## Finding the biaxial strain in the (10-10) plane that gives AlInAsP (R3m) a chosen density

The goal here is to find the biaxial strain in the (10-10) plane at which AlInAsP (R3m) has a density of 4.25 g/cm³, within 0.01 g/cm³. We answer this with PBEsol, using VASP. Calculations are available at -2, -1, 0, +1 and +2 % and at no other settings.

We start at 0 %. This gives 4.27 g/cm³. At this point the value is too high. It is known that stretching a crystal usually lowers its density, so the search moves to +2 %. The result there is 4.16 g/cm³. One result at 0 % and one at +2 % enclose the target. The next step is +1 %, between them, with a result of 4.22 g/cm³. No available setting meets the tolerance. The neighbouring settings 0 % and +1 % give results on either side of 4.25 g/cm³, and of these 0 % comes closest with 4.27 g/cm³. Interpolating linearly between them, the target would be reached at about +0.4 %.